# Notes on biaxial strain in the (001) plane and the target density of TiTaW2Mo4 (P4/mmm)

Question: at which biaxial strain in the (001) plane does the density of TiTaW2Mo4 (P4/mmm) reach 13.14 g/cm³, within 0.02 g/cm³? Calculations with LDA in VASP are used to find out. We can set up runs at 0, +0.75, +1.5 and +2.25 % and at no other setting.

The first setting tried is 0 %, which gives 13.27 g/cm³. Current value too high. As stretching a crystal usually lowers its density, +1.5 % is the setting to try now. It gives 13.02 g/cm³. Straight-line estimate: +0.78 %. The run at +0.75 %, nearest to it, yields 13.15 g/cm³. This meets the target of 13.14 g/cm³. Search ends.

The table gives every run from this search, in order of execution.

```
strain (%)	density (g/cm³)
0	13.27
1.5	13.02
0.75	13.15
```